### Lattice parameter a of RuMo (WC type) as a function of pressure

The aim here is to find the pressure at which RuMo (WC type) has a lattice parameter a of 2.7443 Å, give or take 0.0010 Å. Each run uses PET-OMat-S in UPET 0.3.1. Runs can be done only at 0, 2.5, 5 and 7.5 GPa, and at no other settings.

Run one is at 0 GPa and comes out at 2.7694 Å.

5 GPa comes next, because the value is too high and pressure usually shortens the lattice parameters. This run gives 2.7517 Å.

Using a straight line through the two latest runs, the estimate is about 7.1 GPa. The nearest setting available is 7.5 GPa. Result: 2.7439 Å.

That falls within tolerance, which finishes the search in three runs.